For NiSb (NiAs type), the question is which thickness of a film with (10-10) faces gives a density of states near the Fermi level of 0.694 states/eV per atom, with a tolerance of 0.020 states/eV per atom. The runs use PBE in VASP 6.6.1. Calculations are available only at 3.4, 6.9, 10.3 and 13.8 Å.

The search begins at 13.8 Å, which gives 0.640 states/eV per atom. The search began at the end of the range of settings, where the result came out too low. This leaves settings on one side only. With 6.9 Å the calculation gives 0.915 states/eV per atom.

The target lies between the results at 6.9 Å and 13.8 Å, so the next run is at 10.3 Å, between the two. It gives 0.692 states/eV per atom. The result is within the tolerance, and with that the search is complete after three runs.